# Search over biaxial strain in its plane for a target band gap in BiSb3Se6 (single layer)

The target is a band gap of 0.451 eV ± 0.010 eV for BiSb3Se6 (single layer). The biaxial strain in its plane is varied, and each setting is evaluated with WC in PySCF. These calculations start from structures relaxed with a different method, PBEsol. Of all conceivable settings, runs are possible only at 0, +0.75, +1.5 and +2.25 %.

An initial calculation at 0 % resulted in 0.528 eV.

The first run was made at the extreme end of the available settings, and its result was too high. Only settings on one side therefore remain, and +0.75 % was taken next. It gave 0.450 eV.

This lies within the tolerance, and the search was completed.

Interpolation between the runs indicates that exactly 0.451 eV would be reached at about +0.740 %.